Among 8 films with (100) faces, I searched for one with an ionisation energy of 6.5 eV, within 0.1 eV. The calculations used HSE06 in the unnamed code, one candidate per run. The structures were not relaxed with the method used here. That step was done with r2SCAN. From earlier calculations we have the band gap for each candidate:

```
candidate        crystal structure   film  band gap (eV)
ZrTiO4(100)                   Pmma  9.7 Å          3.791
BeAg2SnSe4(100)                I-4  8.8 Å          1.756
Ga2AgAsSe2(100)              I-4m2  4.0 Å          0.939
Cu2SiTe3(100)                 Imm2  4.2 Å          1.511
Al2CuAsSe2(100)              I-4m2  3.9 Å          1.816
ThHfSi2O8(100)               I-4m2  3.4 Å          5.200
KLaTiO4(100)                P4/nmm  3.8 Å          4.919
In2AgAsSe2(100)              I-4m2  8.5 Å          0.513
```

The choice was guided by earlier results for films with (100) faces. In those, a larger band gap mostly came with a higher ionisation energy.

The search began with Cu2SiTe3(100). That gives 5.2 eV. Too low, so I picked ZrTiO4(100), whose band gap is larger at 3.791 eV. Its result is 7.4 eV. That is too high. So the next candidate has a smaller band gap: Al2CuAsSe2(100), at 1.816 eV. It gives 5.4 eV. I stopped the search after three runs without a match. We were aiming for 6.5 eV. The results and the search rule put the wanted band gap between 1.816 eV and 3.791 eV. No candidate left untried has a band gap in that window. The closest was ZrTiO4(100), with 7.4 eV.